The aim is to find the biaxial strain in the (001) plane at which TaWC2 (C2/m) has a density of 15.33 g/cm³ within 0.02 g/cm³, using PBEsol calculations in GPAW 26.7.0. Runs are available only at -2.25, -1.5, -0.75 and 0 %.

We begin at 0 % and obtain 15.18 g/cm³. The current value is too low, and stretching a crystal usually lowers its density. This points to -0.75 % as the next setting. It gives 15.33 g/cm³. The search is complete after two runs, since this value is within the tolerance.